For Ge2TeS (Cm), the task is to tune the strain along [100] under uniaxial stress until the uniaxial stress is −0.68 GPa, within 0.06 GPa. Each setting is calculated with PBE in Quantum ESPRESSO. Only the settings -2.4, -1.2, +1.2 and +2.4 % are available for runs.

The first run, at +2.4 %, gives 0.52 GPa. Our current value was too high. Physics helps here: more stretching needs more tensile stress. That fixes the side of the next setting, +1.2 %, and the run there gave 0.29 GPa. The last step went the right way but not far enough, so the next run is at −1.2 %, further on. It gives −0.33 GPa. A straight line through the last two runs reaches the target at about −2.6 %. The nearest setting available is −2.4 %, and it gives −0.71 GPa. This lies close enough to the target value of −0.68 GPa, so no further runs are needed.